We searched for the share of Ba replaced by Sr that brought the lattice parameter a of BaTiO3 (cubic perovskite) to 3.9391 Å, within 0.0040 Å, using r2SCAN calculations performed with the unnamed plane-wave code. The grid of settings comprised 0, 33.3, 66.7 and 100 % only.

Starting at 0 %, we obtained 3.9941 Å. The starting run was made at the end of the available range, and its value was too high. Only settings on one side were left, and 66.7 % was tried next. It gave 3.9370 Å. The result met the target of 3.9391 Å within the tolerance, so no further runs were made. Between the runs, interpolation gave about 64.2 % as the setting for exactly 3.9391 Å.